Among 8 crystals of four elements, a crystal with an effective hole mass of 7.01 mₑ, within 0.10 mₑ, is sought. Each effective hole mass comes from an OFR2 calculation in VASP 6.6.1, done one candidate after another. Before these calculations, all structures were relaxed with HSE06. Earlier calculations give the minimum direct gap for each candidate, as listed below.

| candidate | structure | minimum direct gap (eV) |
|---|---|---|
| ZnSnAsP | I2_12_12_1 | 0.485 |
| AlGa3Ag4Te8 | C2 | 0.634 |
| Sc3In3WO12 | R3 | 3.213 |
| Mg2CdSeS2 | Cmc2_1 | 2.495 |
| Be2Cd3Se4S | I-4m2 | 1.171 |
| Sc3Ga3WO12 | R3 | 3.534 |
| Sc3Al3WO12 | R3 | 3.633 |
| AlGa3Ag4Se8 | C2 | 0.692 |

For crystals of four elements, earlier results indicate that the effective hole mass is mostly larger where the minimum direct gap is larger, which informs the choice of candidate.

For the first candidate, AlGa3Ag4Se8, the result is 0.25 mₑ. Too low. Next comes Sc3Al3WO12, whose minimum direct gap is larger at 3.633 eV, and it gives 7.01 mₑ. This matches the target of 7.01 mₑ within the tolerance, and after two runs the crystal sought has been found.